Using MACE at the MACE-MPA-0 level, I search 14 crystals of space group I4/m for a maximum zone-centre phonon frequency without LO shift of 148 cm⁻¹, with a tolerance of 20 cm⁻¹, calculating one candidate at a time. From earlier calculations, I have the following values of mean nearest-neighbour distance for the candidates.

| candidate | mean nearest-neighbour distance (Å) |
|---|---|
| La2InRuO6 | 2.140 |
| Ca2TaBiO6 | 2.131 |
| La2SiPbO6 | 1.997 |
| Mg4ZnSe5 | 2.726 |
| Sr2ZrHfO6 | 2.200 |
| La2GaRuO6 | 2.090 |
| RuSnPb2O6 | 2.147 |
| HfGe2SnO6 | 2.137 |
| TaFePb2O6 | 2.151 |
| Sr2ScSbO6 | 2.142 |
| Tl2Te5 | 2.978 |
| Hf4CrN5 | 2.203 |
| La2AlRuO6 | 2.040 |
| BaPt4Si4 | 2.525 |

Among crystals of space group I4/m, a larger mean nearest-neighbour distance has mostly gone with a lower maximum zone-centre phonon frequency without LO shift in earlier results, and I rely on this to choose among the candidates.

A first calculation for La2AlRuO6 yields 631 cm⁻¹. With the result above the target, I move to Mg4ZnSe5, whose mean nearest-neighbour distance of 2.726 Å is larger. The calculation gives 214 cm⁻¹. The value lies above the target, so I select Tl2Te5, with a larger mean nearest-neighbour distance of 2.978 Å. I find 135 cm⁻¹. The value agrees with 148 cm⁻¹ within the tolerance, so this crystal is the answer to the search.